The goal is a band gap of 4.23 eV for GaAlN2 (P-4m2), with a tolerance of 0.01 eV. We vary the biaxial strain in the (001) plane and calculate each case with HSE06@PBE in GPAW. These results rest on structures relaxed with PBEsol, which is another method than the one used here. The available settings are limited to -2, -1, 0, +1 and +2 %. Other settings cannot be computed.

A first calculation at 0 % gives 4.18 eV.

We are below the target so far. To learn which way to go, we calculate at +1 % as well, which gives 4.12 eV.

Drawing a straight line through the last two results, we expect the target near −0.8 %. We run at −1 %, the closest setting available, and obtain 4.23 eV.

The result lies within the tolerance, so no further runs are needed.